Among 15 films that contain indium, the search looks for one whose surface energy comes to 1.5 J/m², give or take 0.1 J/m², calculating candidates one by one with PET-MAD-S 1.6 in UPET.

Previous calculations supply the starting point here, namely the mean nearest-neighbour distance of each candidate:

```
candidate,crystal structure,film,mean nearest-neighbour distance (Å)
AlInO3(11-20),R3c,7.8 Å,1.899
InAs(001),rock salt,16.9 Å,2.788
Ga5InAs6(010),Cm,12.2 Å,2.455
InAlSb2(11-20),R3m,6.8 Å,2.693
YSc2In2N5(010),Imm2,4.6 Å,2.252
InCuTe2(11-20),P3m1,4.4 Å,2.587
In2AsN(11-20),R3m,3.9 Å,2.203
AlGaInP3(010),Imm2,4.0 Å,2.326
GaInBi2(11-20),R-3m,6.4 Å,2.901
InTe(100),I4/mcm,12.9 Å,2.997
GaIn2As3(11-20),P3m1,4.2 Å,2.502
InCu2Au2Sn(100),I4mm,6.0 Å,2.654
InCuF4(100),C2/m,10.3 Å,2.023
GaInAsP(010),Cm,10.2 Å,2.430
In5SbAs3P(11-20),R3m,8.7 Å,2.616
```

Among films that contain indium, the mean nearest-neighbour distance and the surface energy tend to move in opposite directions in earlier results, so a larger mean nearest-neighbour distance points to a lower surface energy. This helps decide where to look.

The first candidate is Ga5InAs6(010), and its surface energy comes out at 0.6 J/m². The value lies below the target. A smaller mean nearest-neighbour distance is needed, and AlInO3(11-20), with 1.899 Å, gives 1.5 J/m². That is within the tolerance, so this crystal is the one the search was looking for, found after two runs.